### The volume per atom of AlGaIn2Sb4 (P3m1) as a function of the biaxial strain in the (11-20) plane

In this section I look for the biaxial strain in the (11-20) plane that brings the volume per atom of AlGaIn2Sb4 (P3m1) to 32.22 Å³, within 0.07 Å³, with calculations done in VASP 6.6.1 at the PBE level. Only the settings -3.6, -2.4, -1.2 and 0 % were available for the runs.

I started with a run at 0 %, which gives 33.24 Å³.

Physics gives a clear hint here: stretching a crystal usually gives it more volume. With the value too high, the next setting to try was -1.2 %, and it produced 32.73 Å³.

Drawing a straight line through the last two results, the target would be reached at about -2.4 %. The closest setting available is -2.4 %, and it gives 32.24 Å³.

As this falls within the allowed deviation from 32.22 Å³, the search stopped here, having taken three runs in total.